The task was to determine the isotropic strain that brings the minimum direct gap of Se (P3_121) to 0.89 eV within 0.01 eV. I used PBE in the unnamed code for this. Please keep in mind that the runs are restricted to -1.55, -1.02, -0.33, 0, +0.66, +4.46 and +4.95 %.

The calculation at 0 %, the first of the series, gave 1.23 eV.

Since the value was too high and the direction was not yet known, I made a second run at +4.95 %, obtaining 0.90 eV. As this is within the tolerance, no further runs were needed. The search took two runs in total.